Calculations with PBEsol in GPAW 26.7.0 seek the thickness of a film with (11-20) faces at which the ionisation energy of Mg4Se3S (P-6m2) equals 5.721 eV, within 0.010 eV. The geometries come from an earlier relaxation with r2SCAN. Calculations are available only at 4.5, 6.7, 8.9 and 11.1 Å.

A first calculation at 8.9 Å yields 5.683 eV. The value is too low. With only one run, the direction is unclear. A run at 4.5 Å gives 6.081 eV. The runs at 4.5 Å and 8.9 Å enclose the target. The next run, at 6.7 Å, gives 5.715 eV. This is close enough to the target. The search took three runs in all.